Our goal here: a mean nearest-neighbour distance of 2.1619 Å for WMoN2 (P-3m1), within 0.0006 Å, by choosing the right biaxial strain in the (0001) plane. All runs are done with PBEsol in VASP 6.6.1. Calculations are limited to this set: -1, -0.5, 0, +0.5 and +1 %.

We start at 0 % and get 2.1661 Å.

The result so far is too high. Since stretching a crystal usually moves its atoms apart, the next run uses −1 %, which gives 2.1604 Å.

The target lies between the results at −1 % and 0 %, so we try −0.5 %, which lies in between. It gives 2.1632 Å.

No available setting hits the target. The settings −1 % and −0.5 % are neighbours, and 2.1619 Å falls between their results without either coming close enough. The best we have is −0.5 %, which gives 2.1632 Å. Interpolating linearly between them, the target would be reached at about −0.73 %.